The aim is to find the biaxial strain in the (0001) plane that brings the minimum direct gap of Al2GaAs2P (P3m1) to 1.06 eV within 0.02 eV, using PBEsol calculations performed in VASP 6.6.1. The available runs are restricted to the settings -1, 0, +1 and +2 %.

A first calculation at 0 % gives 1.36 eV. As the value is too high and its dependence on the setting is not yet known, the next run is placed at -1 %. It gives 1.44 eV. The last change went in the wrong direction. The next run is therefore placed on the other side, at +2 %, and gives 1.07 eV. This meets the target within the tolerance, and the search is concluded.

For reference, the complete sequence of runs is tabulated below.

```
strain (%)  minimum direct gap (eV)
0                              1.36
-1                             1.44
2                              1.07
```